We calculate the density of Ni4Si3Ge (R3) with PBE in the unnamed plane-wave code at several values of the biaxial strain in the (0001) plane until it equals 6.73 g/cm³ within 0.01 g/cm³. Runs can be made at -1, -0.5, 0, +0.5 and +1 % only.

A first run at 0 % yields 6.79 g/cm³. So far the value is too high, and stretching a crystal usually lowers its density. This points to +1 %, giving 6.73 g/cm³. The answer is +1 %, where the value is 6.73 g/cm³, found in two runs.